## Screening of crystals that contain barium for a given Young's modulus

We looked for a Young's modulus of 192.7 GPa, within 8.0 GPa, among 14 crystals that contain barium. One candidate at a time was calculated with SevenNet-l3i5 in SevenNet.

The table below lists the formation energy of each candidate, taken from earlier calculations.

```
candidate            formation energy (eV/atom)
Ba2TiPbO6 (Fm-3m)                         -2.39
BaSr2Ru3O9 (Cmmm)                         -1.72
Ba2ScBiO6 (P4/mmm)                        -2.37
Ba2ZrTiO6 (Fm-3m)                         -3.16
Ba2SrZr3O9 (P4/mmm)                       -3.22
Ba2TaAlO6 (Fm-3m)                         -2.99
Ba2SrSn3O9 (Cmmm)                         -2.18
BaSrNb2O6 (P4/mmm)                        -2.76
BaZr2SnO6 (Pmm2)                          -2.80
Ba3HfSn2O9 (Cmmm)                         -2.60
BaMg2Bi2 (P-3m1)                          -0.61
Ba3MgP2O (P4/mmm)                         -1.26
Ba3PbO (Pm-3m)                            -1.40
Ba2ZrRuO6 (P4/mmm)                        -2.46
```

Among crystals that contain barium, a higher formation energy mostly goes with a lower Young's modulus, according to earlier results. We use this to guide the search.

The first calculation, for BaSr2Ru3O9, gave 164.4 GPa. To raise the result, the next candidate needed a lower formation energy. Ba2ScBiO6, with -2.37 eV/atom, gave 174.7 GPa. The last result fell short of the target. We therefore moved to a lower formation energy and calculated Ba3HfSn2O9 (-2.60 eV/atom), obtaining 229.6 GPa. Drawing a straight line through the last two results gives a formation energy of about -2.45 eV/atom for the target. We chose Ba2ZrRuO6, at -2.46 eV/atom, and obtained 212.1 GPa. With the result above the target, we turned to Ba2TiPbO6, whose formation energy of -2.39 eV/atom is higher. It yielded 194.1 GPa. It is therefore the crystal that was looked for. The search required five runs.